Target: lattice parameter a of CaF2 (fluorite) equal to 5.407 Å, tolerance 0.002 Å. Variable: share of Ca replaced by Cd. Method: PBEsol. Program: VASP. Runs are available only at the following settings: 0, 25, 50, 75 and 100 %.

At 0 %, the calculated value is 5.426 Å. Run 1 was made at an extreme setting, and its result was too high. The search therefore continues on one side only, with 25 %. Result: 5.421 Å. A straight line through the two most recent results crosses the target at approximately 95 %. Calculated at 100 %: 5.396 Å. From a linear estimate the target lies at about 67 %. At 75 %, the nearest available setting, the value is 5.406 Å. At 75 %, with 5.406 Å, the condition is fulfilled, and the search ends after four runs.